# Target volume per atom of FeNi2Pt (Pmm2) and the corresponding strain along [100] under uniaxial stress

At what strain along [100] under uniaxial stress does FeNi2Pt (Pmm2) have a volume per atom of 12.43 Å³, within 0.01 Å³? This is determined by calculation, using SevenNet-l3i5 in SevenNet 0.13.0. Runs are limited to -0.75, 0, +0.75 and +1.5 %, and no intermediate settings are available.

The initial run was made at 0 % and gave 12.46 Å³. Because stretching a crystal usually gives it more volume, a value that is too high points towards −0.75 %. That setting is run next and yields 12.44 Å³. That is close enough to the target, and the search stops at this point.